**Searching crystals that contain aluminium for a wanted volume per atom**

Which of 16 crystals that contain aluminium has a volume per atom of 26.659 Å³, within 0.700 Å³? We calculate the volume per atom with PET-OMat-S in UPET 0.3.1, one candidate at a time. The table below lists the mean atomic mass of each candidate, which is already known:

| candidate | structure | mean atomic mass (u) |
|---|---|---|
| Al6CoCuMo | I4mm | 42 |
| Sc4AlN5 | I4/mmm | 28 |
| Al6As5P | Cm | 47 |
| GaAlN2 | R3m | 31 |
| AlMo2B2 | Cmmm | 48 |
| Ti2NbAl6 | C222 | 39 |
| Al4Ni3Pd | P4/mmm | 49 |
| MnAlNiSn | F-43m | 65 |
| Al4NiCuW2 | P4/mmm | 75 |
| La2Al3Pb | Pmm2 | 94 |
| Al3GaPd2 | Fmm2 | 61 |
| AlIn3P2N2 | Cm | 58 |
| Sc2AlIn2N5 | C2/m | 42 |
| ScAl2Ga2N5 | C2/m | 31 |
| Cs3NbAl2B3 | P-62m | 64 |
| Al2O3 | Pna2_1 | 20 |

The choice follows a trend from earlier results for crystals that contain aluminium: those with a higher mean atomic mass mostly have a larger volume per atom.

A first calculation for AlIn3P2N2 yields 19.141 Å³. The result lies below the target. We therefore turn to Al4NiCuW2, whose mean atomic mass of 75 u is higher, and obtain 14.263 Å³. Against the rule of thumb, Al4NiCuW2 takes us further from the target. The mean atomic mass does not decide the outcome alone. Since the value is too low, we choose La2Al3Pb, with a higher mean atomic mass of 94 u. The calculation gives 26.666 Å³. That matches the target of 26.659 Å³, and the search stops after three runs.